### Matching a target effective electron mass within crystals that contain calcium

The task is to find, among 11 crystals that contain calcium, one with an effective electron mass of 0.52 mₑ to within 0.02 mₑ. I run PBEsol in Quantum ESPRESSO for one candidate after another. Earlier calculations provide the band gap for all candidates, as follows.

| candidate | band gap (eV) |
|---|---|
| Ba2SrCaZr4O12 (I4/mmm) | 3.222 |
| Ca3LaTa3O12 (R3m) | 3.150 |
| Ca3PCl3 (Pm-3m) | 1.656 |
| CaTiO3 (cubic perovskite) | 1.887 |
| Ca4HfN4 (P-1) | 1.258 |
| Ca6Ge2SO (C2/m) | 0.582 |
| BaCaZr2O6 (Amm2) | 3.367 |
| CaGeN2 (R-3m) | 0.767 |
| Ca4OF6 (P4_2/nmc) | 4.856 |
| Ba2SrCaTi4O12 (I4/mmm) | 1.810 |
| CsCaHfNbO6 (F-43m) | 2.489 |

I choose the next candidate using a trend seen earlier for crystals that contain calcium: where the band gap is larger, the effective electron mass is mostly larger as well.

1. For BaCaZr2O6, the first candidate, the effective electron mass comes out as 0.78 mₑ.
2. That is too high, so I take a crystal with a smaller band gap next: Ca4HfN4, whose band gap is 1.258 eV. It gives 0.39 mₑ.
3. The straight line through the last two results crosses the target at a band gap near 1.961 eV. The nearest candidate still open is CaTiO3, with 1.887 eV, and its result is 0.53 mₑ.

With this crystal the search is complete after three runs.